# The Fermi velocity of LaS (rock salt) as a function of biaxial strain in the (001) plane

We ask at which biaxial strain in the (001) plane the Fermi velocity of LaS (rock salt) reaches 7.05 ×10⁵ m/s, within 0.03 ×10⁵ m/s, and answer with PBEsol calculations in GPAW 26.7.0. Runs are available at -2, -1, 0, +1 and +2 % and at no other setting.

At 0 %, the first calculation yields 7.20 ×10⁵ m/s.

This is too high, and one run does not show which way to go, so we try -2 % next. It gives 7.41 ×10⁵ m/s.

A straight line through the last two runs reaches the target at about +1.4 %. The nearest available setting, +1 %, gives 7.05 ×10⁵ m/s.

This is within the tolerance, so the search ends.